# Setting the mean nearest-neighbour distance of GaAlN2 (P3m1) by biaxial strain in the (0001) plane

At what biaxial strain in the (0001) plane does the mean nearest-neighbour distance of GaAlN2 (P3m1) reach 1.917 Å, within 0.001 Å? Calculations with PET-OMat-S in UPET 0.3.1 answer this. The available settings are -1.5, -1, -0.5 and 0 %. No others can be computed.

Start at 0 %. This gives 1.924 Å. So far the result is too high. We know that stretching a crystal usually moves its atoms apart. That points to -0.5 %, which gives 1.920 Å.

A straight line through the last two results points to -0.87 %. The nearest setting we can use is -1 %. It gives 1.917 Å. With 1.917 Å, the run at -1 % meets the target of 1.917 Å. In total, three runs were needed.